Which biaxial strain in the (0001) plane gives the mean nearest-neighbour distance we want for GaAlN2 (P3m1)

This search looks for the biaxial strain in the (0001) plane at which the mean nearest-neighbour distance of GaAlN2 (P3m1) hits 1.925 Å to within 0.001 Å, using PBE as implemented in VASP. The setup allows runs at -1, 0, +1 and +2 % and at nothing in between.

A first calculation at +2 % yields 1.940 Å.

The current result is too high. It helps to recall that stretching a crystal usually moves its atoms apart. Following that, we moved to 0 %, with a result of 1.926 Å. The result lies within the tolerance, and we stop the search at this point.